To find where the volume per atom of Ru (hcp) equals 13.523 Å³ within 0.010 Å³, we vary the strain along [11-20] under uniaxial stress and calculate each setting with r2SCAN in VASP. We compute this quantity only at -1.5, -0.75, 0, +0.75 and +1.5 %.

A first calculation at -0.75 % gives 13.490 Å³. The value so far is too low. Since stretching a crystal usually gives it more volume, the next run uses 0 %, which gives 13.546 Å³. Neither -0.75 % nor 0 % yields a result within the tolerance, although the target of 13.523 Å³ lies between them. We report 0 % as the closest, with 13.546 Å³, and a straight line through both results meets the target at about -0.31 %.